Choice of a crystal among crystals of space group P3m1 by maximum zone-centre phonon frequency without LO shift

The task is to find, among 13 crystals of space group P3m1, one with a maximum zone-centre phonon frequency without LO shift of 273.5 cm⁻¹ within 20.0 cm⁻¹. Candidates are calculated one by one with PBE in the unnamed code.

The following table lists the volume per atom for every candidate, taken from earlier calculations.

| candidate | volume per atom (Å³) |
|---|---|
| Si3Ge13 | 23.087 |
| Mg3Cd3Se5S | 27.689 |
| Hg6TeSe4S | 31.038 |
| MgZn2Cd3O6 | 14.490 |
| Ge13Pb3 | 27.273 |
| Ga2AsP | 22.233 |
| MgZrSeC | 22.317 |
| MgSnN2 | 14.456 |
| KTlSnF6 | 17.620 |
| Zn2CdHgS4 | 23.181 |
| Ge11Sn | 24.871 |
| Al2GaInN4 | 12.203 |
| TiAlRh | 15.421 |

Earlier results for crystals of space group P3m1 show that those with a larger volume per atom mostly have a lower maximum zone-centre phonon frequency without LO shift. This guides the choice among the candidates.

For the first candidate, MgZn2Cd3O6, the maximum zone-centre phonon frequency without LO shift comes out as 573.7 cm⁻¹. To lower the result, a crystal with a larger volume per atom is taken: Zn2CdHgS4 (23.181 Å³). Its result is 316.7 cm⁻¹. A straight line through the last two results puts the target at a volume per atom of about 24.642 Å³. Of the crystals left, Ge11Sn comes nearest (24.871 Å³) and gives 271.6 cm⁻¹. Its result meets the target of 273.5 cm⁻¹ within the tolerance, and the search among the crystals ends.